The biaxial strain in the (0001) plane is varied until the calculated minimum direct gap of AlGa2InO6 (R3) comes within 0.010 eV of 2.916 eV. All runs use LDA in CP2K. The structures used here had been relaxed previously with a separate method, PBEsol. The admissible settings for a run are limited to -4.5, -3, -1.5 and 0 %.

The search begins at 0 %, where the result is 2.754 eV. The value from the first run was too low, and that run already used an extreme setting. So the search can only go one way. -3 % comes next and gives 2.978 eV.

Drawing a straight line through the two latest results gives about -2.2 % for the target. The run is made at -1.5 %, the nearest available setting, and yields 2.913 eV. As this is within the tolerance of the target value, no further runs were made. The search required three runs.